Calculations with UPET, using PET-OMat-S, are employed to determine the biaxial strain in its plane at which the mean nearest-neighbour distance of C (single layer) equals 1.4607 Å to within 0.0030 Å. Calculations are, however, available only at 0, +1.2, +2.4 and +4.8 %, so the answer must be drawn from these settings alone.

At 0 %, the calculation yields 1.4248 Å. +2.4 % is the setting taken next. The reasoning is straightforward: the value is at present too low, and stretching a crystal usually moves its atoms apart. At +2.4 % the calculation gives 1.4590 Å. The result lies within the tolerance, so no further runs are needed.